## Searching among films that contain arsenic for a given ionisation energy

Among 10 films that contain arsenic, which reaches an ionisation energy of 5.344 eV to within 0.030 eV? VASP calculations with LAK, one candidate at a time, will tell. All crystal structures had been relaxed with PBE before these calculations.

Previous calculations provide the band gap for each candidate, shown in the table.

| candidate | crystal structure | film | band gap (eV) |
|---|---|---|---|
| GaIn4Sb3As2(11-20) | R3m | 9.0 Å | 0.984 |
| Mg2AsI(11-20) | R3m | 4.4 Å | 2.307 |
| RbAsF6(11-20) | R-3 | 11.7 Å | 5.878 |
| Ga3SbAs2(11-20) | P3m1 | 8.4 Å | 1.241 |
| Ga2SbAs(11-20) | P3m1 | 10.6 Å | 1.081 |
| Al2GaAs2P(010) | Imm2 | 12.0 Å | 1.723 |
| In3Sb2As(100) | I-4m2 | 9.2 Å | 0.903 |
| Ga2In3As5(100) | I-4m2 | 4.3 Å | 1.451 |
| AlGaIn2As4(010) | Cm | 8.4 Å | 1.585 |
| GaInSbAs(11-20) | R3m | 8.8 Å | 1.173 |

The band gap serves as a guide here, since earlier results for films that contain arsenic show that a larger band gap mostly comes with a higher ionisation energy.

We start with GaIn4Sb3As2(11-20) and obtain 4.901 eV. The value falls short of the target, so the next candidate has a larger band gap. Ga2In3As5(100), at 1.451 eV, gives 5.273 eV. The linear estimate is a band gap of about 1.540 eV. Of the remaining candidates, AlGaIn2As4(010) comes closest with 1.585 eV, and it gives 5.351 eV. This crystal is the one sought, and the search ends here.